The question here is at which pressure the volume per atom of HfWO5 (Pmma) comes within 0.03 Å³ of 12.25 Å³. I answered it with PBEsol calculations in VASP. My runs can be set up at 0, 2.5, 5 and 10 GPa and nowhere else.

A first calculation at 0 GPa gives 12.49 Å³. The current value is too high. From physics, pressure lowers the volume per atom. The next setting is therefore 5 GPa, and there the value is 12.20 Å³. The target lies between the results at 0 GPa and 5 GPa, so I ran 2.5 GPa, which lies between them. It gives 12.34 Å³. I stopped without a setting that matches. The target, 12.25 Å³, falls between the results at 2.5 GPa and 5 GPa, which are adjacent, and neither is close enough. The nearest result belongs to 5 GPa and is 12.20 Å³. Joining the two results by a straight line, I estimate that 12.25 Å³ would be reached at about 4.1 GPa.